## Finding the pressure that gives Na2Cd3Te4 (P-43m) a target band gap

Using PBEsol in Quantum ESPRESSO 7.5, we looked for the pressure at which the band gap of Na2Cd3Te4 (P-43m) equals 0.96 eV to within 0.01 eV. The calculations can only be carried out at 0, 0.5, 1 and 1.5 GPa, so the answer has to come from among these settings.

The search begins at 0 GPa, where the value is 0.89 eV. The first run used the setting at the very end of the range, and its result came out too low. That leaves only the settings on one side of it, so the next run used 1 GPa, which gave 0.97 eV. That is close enough to the target of 0.96 eV, and no further runs are needed. Interpolated between the runs, the setting for exactly 0.96 eV comes out at about 0.875 GPa.